## The biaxial strain in the (001) plane required for a chosen minimum direct gap in Ge2SnN4 (Imma)

The minimum direct gap of Ge2SnN4 (Imma) depends on the biaxial strain in the (001) plane. We seek the setting that gives 1.664 eV, within 0.020 eV, using calculations with HSE06@PBE in GPAW. All structures entered the calculations in the form obtained from an earlier relaxation with PBE. The admissible settings for a run are -0.75, 0, +0.75 and +1.5 %. No other values can be treated.

The first run, at 0 %, gives 1.535 eV.

This is too low. With a single run the direction is not yet known, so a second run is made at +0.75 %. It gives 1.406 eV.

From a linear estimate based on the last two runs, the target should be reached at about −0.75 %. The run at −0.75 %, the nearest possible setting, gives 1.671 eV.

This lies within the tolerance of the target, and the search ends here after three runs.